Finding the biaxial strain in the (11-20) plane that gives LaGa2 (P6/mmm) a chosen Fermi velocity

For LaGa2 (P6/mmm), the goal is a Fermi velocity of 4.403 ×10⁵ m/s, with a tolerance of 0.009 ×10⁵ m/s. The setting to vary is the biaxial strain in the (11-20) plane, and each run is a PBEsol calculation in VASP. The available runs cover -3.6, -2.4, -1.2 and 0 % and nothing in between.

The search opens at -2.4 %, where the result is 4.353 ×10⁵ m/s. To see which way the value moves after a first result that is too low, we add a run at -1.2 % and obtain 4.405 ×10⁵ m/s.

With the target reached within the tolerance, no further runs are needed. In total the search took two runs. Between the runs, interpolation puts the exact value of 4.403 ×10⁵ m/s at about -1.25 %.